To find the biaxial strain in the (001) plane that gives WO2 (rutile) a mean nearest-neighbour distance of 2.0118 Å (within 0.0050 Å), I ran VASP 6.6.1 with LDA at several settings. The calculations can only be done at -3, -1.5, 0, +1.5 and +3 %, so those are the values to pick from.

First I tried −3 %. The result was 1.9172 Å.

We are too low at this point. It is known that stretching a crystal usually moves its atoms apart. That points to 0 %, which gives 1.9574 Å.

A straight line through the last two runs reaches the target at about +4.1 %. The nearest available setting is +3 %. It gave 2.0091 Å.

This lies within the tolerance of the target. The search took three runs.